**Finding the biaxial strain in the (001) plane that gives TaCd3 (Cu3Au type) a target volume per atom**

Goal of this workflow: a volume per atom of 19.689 Å³ (within 0.020 Å³) for TaCd3 (Cu3Au type), reached by adjusting the biaxial strain in the (001) plane. Each run is a PBE calculation in VASP. Calculations are possible at -1, -0.5, 0, +0.5 and +1 %, and at no other settings.

We start at 0 % and get 19.864 Å³.

The result so far is too high. Since stretching a crystal usually gives it more volume, the next run moves to −0.5 %, which gives 19.773 Å³.

The last two results, joined by a straight line, point to about −0.96 %. Running at the nearest available setting, −1 %, gives 19.675 Å³.

This meets the target within the tolerance. The search took three runs in total.